For SiO2 (I-42d), the biaxial strain in the (001) plane is sought at which its elastic constant C33 comes to 94.6 GPa, within 1.0 GPa, by means of PBEsol calculations performed with Quantum ESPRESSO. Calculations are available only at -3, -1.5, 0, +1.5 and +3 %, so the answer can be given only in terms of these settings.

The search begins at 0 %, where the calculation yields 82.6 GPa.

Since the result is too low and the direction of change is not yet known, a second run is carried out at +1.5 %, which yields 77.9 GPa.

A linear estimate based on the last two runs puts the target near −3.8 %. Since the closest setting available is −3 %, the run is made there, with a result of 95.0 GPa.

Since this agrees with the target of 94.6 GPa within the tolerance, no further runs are needed.

The table below summarises these runs, each listed in its place in the sequence of the work.

```
strain (%)  C33 (GPa)
0                82.6
1.5              77.9
−3               95.0
```